The search is for a crystal among 14 crystals that contain oxygen whose density is 2.1 g/cm³, within 0.2 g/cm³. Candidates are calculated one at a time with AM05 in VASP 6.6.1.

Below, each candidate is listed with its mean atomic mass, which is already known.

| candidate | structure | mean atomic mass (u) |
|---|---|---|
| YAlO3 | R-3c | 33 |
| NbAlO4 | P-4m2 | 31 |
| Mg2Zn3CdO6 | P31m | 38 |
| CaZrAl2O6 | P4/mmm | 28 |
| LaScAl2O6 | P4/mmm | 33 |
| Ta2MoO8 | Cmm2 | 53 |
| HfV3O8 | P-4m2 | 38 |
| Ba2SrCaNb2O9 | P-3m1 | 49 |
| SrLa2TiO6 | R32 | 51 |
| TiO2 | P6_222 | 27 |
| ScNbO4 | Cmmm | 34 |
| Sr2TaInO6 | Fm-3m | 57 |
| NaHO | Cmcm | 13 |
| LuVO4 | I4_1/amd | 48 |

Previous results for crystals that contain oxygen show mean atomic mass and density rising mostly together, those with a higher mean atomic mass having a higher density. This guides the selection.

1. The first candidate is SrLa2TiO6, whose density comes out as 4.9 g/cm³.
2. This is too high, so a crystal with a lower mean atomic mass comes next: TiO2, with a mean atomic mass of 27 u. It gives 2.2 g/cm³.

This crystal meets the target, and the search ends after two runs.